**The lattice parameter a of Li4MgGeO4 (C2/m) as a function of pressure**

The question considered here is the pressure at which Li4MgGeO4 (C2/m) attains a lattice parameter a of 11.18 Å, with a tolerance of 0.01 Å. Calculations with PBEsol, carried out in VASP, are used to answer it. Calculations are available only at 0, 2.5, 5 and 7.5 GPa.

The search begins at 0 GPa, where the result is 11.35 Å. The value obtained so far is too high. Since pressure usually shortens the lattice parameters, the next setting is 2.5 GPa, which gives 11.28 Å. On a linear estimate from the last two points, the target would be met at about 6.1 GPa. A run at 5 GPa, the nearest setting available, gives 11.23 Å. A straight line through the last two runs reaches the target at about 7.5 GPa. The nearest available setting lies at 7.5 GPa, where the result is 11.18 Å. This satisfies the tolerance. The search therefore ends, having required four runs in total.